The task is to find the biaxial strain in the (0001) plane at which Ni3N (P6_322) has a mean nearest-neighbour distance of 1.8859 Å, within 0.0009 Å, using PBE in CP2K 2026.2. Calculations are available only at the following settings: -2, -1, 0, +1 and +2 %.

The run at 0 % comes first and gives 1.8905 Å. Because stretching a crystal usually moves its atoms apart and the value so far is too high, -1 % is the setting to try next. It gives 1.8859 Å. With this value inside the tolerance, the search is complete after two runs.